Problem: among 11 point defects in crystals that contain boron, find one with a change in volume per atom within 0.20 % of 0.89 %. Method: r2SCAN+SOC, in the unnamed plane-wave code, calculating one candidate after another.

Earlier calculations give the distance to the site's neighbours of each candidate, listed in the table below.

```
candidate  crystal structure                      defect  mean distance to neighbours (Å)
Ta5B6                   Cmmm                     16.7% N                           2.1444
Mo5B6                   Cmmm                       10% V                           2.3153
ZrB2                  P6/mmm  Nb-doped, cell of 24 atoms                           2.5177
NbB2                  P6/mmm   V-doped, cell of 54 atoms                           2.4052
YB4                   P4/mbm   P-doped, cell of 40 atoms                           1.8932
W2B                   I4/mcm  Re-doped, cell of 24 atoms                           2.7518
VB2                   P6/mmm   W-doped, cell of 24 atoms                           2.3298
ReB2                P6_3/mmc  Fe-doped, cell of 24 atoms                           2.2041
HfB2                  P6/mmm  Nb-doped, cell of 24 atoms                           2.4934
BN                  wurtzite  As-doped, cell of 72 atoms                           1.9096
WB2                 P6_3/mmc                    3.12% Ga                           1.9131
```

Earlier calculations on point defects in crystals that contain boron show that the change in volume per atom mostly decreases as the distance to the site's neighbours increases. This rule, which we apply only to point defects in crystals that contain boron, guides the choice. Our first choice is Ta5B6 with 16.7% N, which gives 3.29 %. Too high. We therefore choose Nb-doped HfB2, whose distance to the site's neighbours is larger (2.4934 Å), and find −0.91 %. From a straight line through the last two results we estimate a distance to the site's neighbours of 2.3438 Å. The nearest candidate left is W-doped VB2, with 2.3298 Å, giving 1.75 %. The linear estimate from the last two results is a distance to the site's neighbours of about 2.3827 Å. We take V-doped NbB2, whose distance to the site's neighbours of 2.4052 Å is nearest, and obtain −0.75 %. Let us take stock. The rule behind the search, applied to the results we have, says the wanted crystal should have a distance to the site's neighbours from 2.3298 Å to 2.4052 Å. Checking the untried candidates shows that none has a value there. The search therefore finishes without a match, and the closest result is still W-doped VB2's, at 1.75 %.